For TiNbPb2O6 (P4/mmm), we seek the biaxial strain in the (001) plane that yields a volume per atom of 13.19 Å³ to within 0.02 Å³, by means of MACE-MPA-0 calculations in MACE 0.3.16. No settings other than -2.25, -1.5, -0.75 and 0 % were included in the calculations.

The first calculation, at −1.5 %, gives 13.08 Å³. The present value is too low. Because stretching a crystal usually gives it more volume, the appropriate next setting is 0 %, and this yields 13.29 Å³.

From a linear estimate through the last two points, the target should lie at roughly −0.71 %. At −0.75 %, the closest available setting, we obtain 13.18 Å³. Agreement with 13.19 Å³ is thus achieved within the tolerance, concluding the search after three runs.